### Finding the pressure at which BaMg2Sb2 (P-3m1) attains a target lattice parameter c

To find the pressure that gives BaMg2Sb2 (P-3m1) a lattice parameter c of 7.95 Å within 0.01 Å, I ran a series of PBEsol calculations with VASP. I could run the calculations only at the following settings: 0, 1.5, 3 and 4.5 GPa.

I began at 3 GPa, which gave 7.86 Å. It is known that pressure usually shortens the lattice parameters. Because the current value was too low, this pointed to 1.5 GPa as the next setting, and the run there gave 7.95 Å. This falls within the tolerance, and the search was complete.